## Picking a crystal from sheets that contain selenium to match a set band gap

I search 10 sheets that contain selenium for a band gap of 1.098 eV, allowing 0.060 eV. One candidate at a time, I compute the band gap with rSCAN in VASP 6.6.1. Earlier calculations give the mean nearest-neighbour distance of each candidate, as listed below.

```
candidate    mean nearest-neighbour distance (Å)
GaSbTe2Se                                 2.8206
GeSe                                      2.5385
SnSe2                                     2.7169
GeBi2Te3Se                                2.9892
CdSe                                      2.5539
MoSe2                                     2.5300
InSbTe2Se                                 2.9043
InSe                                      2.6507
InBiTe2Se                                 2.9636
BiSb3Te3Se3                               2.8945
```

In earlier results for sheets that contain selenium, the band gap is mostly smaller when the mean nearest-neighbour distance is larger. This tells me which candidate to try. I begin with InSbTe2Se and get a band gap of 0.449 eV. Too low. I move to a smaller mean nearest-neighbour distance and choose SnSe2 (2.7169 Å), which gives 1.117 eV. This crystal meets the requirement, and the search ends.